Finding the strain along [001] under uniaxial stress that gives NiSi2 (fluorite) a chosen volume per atom

Calculations with PET-OMat-S in UPET are used to find out at which strain along [001] under uniaxial stress the volume per atom of NiSi2 (fluorite) equals 13.395 Å³, within 0.004 Å³. Only the following settings are available for runs: 0, +1.2, +2.4 and +3.6 %.

Starting at 0 %, we find 13.337 Å³.

Here stretching a crystal usually gives it more volume. With the value so far too low, that places the next run at +1.2 %, and the result there is 13.367 Å³.

A straight line through the last two runs reaches the target at about +2.3 %. The nearest available setting is +2.4 %, which gives 13.396 Å³.

The value falls within the tolerance, so no further runs are needed. In all, the search took three runs.